Finding the biaxial strain in the (001) plane that gives HfSiSn2O8 (Cmmm) the required mean nearest-neighbour distance

To find the biaxial strain in the (001) plane that gives HfSiSn2O8 (Cmmm) a mean nearest-neighbour distance of 1.948 Å (within 0.002 Å), we ran a series of MACE-MPA-0 calculations in MACE. Only the settings -1.5, 0, +1.5 and +3 % can be used here, so any value in between has to be judged from these runs.

At 0 %, the result is 1.930 Å. At this point the result is too low. It is known that stretching a crystal usually moves its atoms apart. Following that, the next run uses +1.5 %, and the value there is 1.941 Å. A linear estimate from the last two runs puts the target near +2.5 %. We run at +3 %, the closest available setting, and get 1.949 Å. That result is close enough to the target, and the search ends.